The search seeks, among 13 crystals of space group Imm2, one with a Debye temperature of 82 K to within 10 K, calculating each candidate in turn with SevenNet-l3i5 in SevenNet. From earlier calculations, the candidates have the following mean nearest-neighbour distances.

| candidate | mean nearest-neighbour distance (Å) |
|---|---|
| Ag2Au6Sn | 2.9377 |
| TaPd3Rh5 | 2.7044 |
| ZrHfCrN3 | 2.0003 |
| YScInN3 | 2.3107 |
| CoCu3Pt3 | 2.5017 |
| SiGe9 | 2.4592 |
| FeCoNi | 2.4620 |
| SiGe | 2.4088 |
| AlB2N3 | 1.6271 |
| ZrHfVN3 | 2.1648 |
| CoNiIrSi6 | 2.3443 |
| YSc2In2N5 | 2.3050 |
| AlGa2In2Sb5 | 2.7265 |

Earlier results for crystals of space group Imm2 show that those with a larger mean nearest-neighbour distance mostly have a lower Debye temperature, which guides the choice of candidates.

For TaPd3Rh5, the first candidate, the Debye temperature comes out as 293 K. The value is too high. Ag2Au6Sn is calculated next, because its mean nearest-neighbour distance of 2.9377 Å is larger. The result is 79 K. It is thus the crystal sought, found after two runs.